## The band gap of crystals of space group R3 that contain oxygen: a screening for a specified value

Calculations with HSE06@PBE in GPAW 26.7.0 are used to find which of 12 crystals of space group R3 that contain oxygen has a band gap of 4.506 eV to within 0.100 eV, treating one candidate at a time. The geometries were not optimized with the present method. They had been relaxed with PBE in advance. The following table lists the candidates with their previously known mean atomic mass.

\begin{tabular}{lr}
\hline
candidate & mean atomic mass (u) \\
\hline
HfCd2GeO6 & 57.2 \\
Al3InO6 & 29.2 \\
Mg2HfSiO6 & 35.1 \\
MgZn3Cd2O6 & 45.1 \\
HfCd2SnO6 & 61.8 \\
TaNbH2O6 & 37.2 \\
Li2NbSbO6 & 32.5 \\
LiNb2HO6 & 29.0 \\
Li2ZrWO6 & 38.5 \\
MgTeO & 56.0 \\
YGa2BiO6 & 53.3 \\
YAl2InO6 & 35.4 \\
\hline
\end{tabular}

For crystals of space group R3 that contain oxygen, the band gap is mostly smaller where the mean atomic mass is higher, according to earlier results. This relation informs the selection.

The first calculation concerns Al3InO6. Its band gap comes out at 5.180 eV. To bring the result down, a candidate with a higher mean atomic mass is needed. The next calculation is for YAl2InO6, with a mean atomic mass of 35.4 u, and gives 4.850 eV. A linear estimate through the last two points indicates a mean atomic mass of about 41.9 u for the target. The remaining candidate nearest to this is MgZn3Cd2O6, at 45.1 u, which gives 2.147 eV. On a linear estimate from the last two results, the target corresponds to a mean atomic mass of about 36.6 u. The nearest remaining candidate is TaNbH2O6, with 37.2 u. It gives 4.255 eV. The search is concluded without a match. On the basis of the results so far and the rule guiding the search, the desired crystal should have a mean atomic mass between 35.4 u and 37.2 u, yet none of the untried candidates falls within that interval. The closest result was that of TaNbH2O6, at 4.255 eV.